Finding the thickness of a film with (11-20) faces that gives ZnSiN2 (R3m) the wanted surface energy

For ZnSiN2 (R3m), the surface energy should come to 1.286 J/m², within 0.004 J/m², and the task is to find the thickness of a film with (11-20) faces that does this. Calculations are made with PBEsol in GPAW. The setup allows runs at 4.6, 6.1, 7.6 and 9.2 Å, with no settings in between or beyond these.

At 6.1 Å the result is 1.296 J/m². The value is too high, but one point does not show the direction. I try 7.6 Å next, which gives 1.287 J/m². This lies within the tolerance of the target, so the search ends here.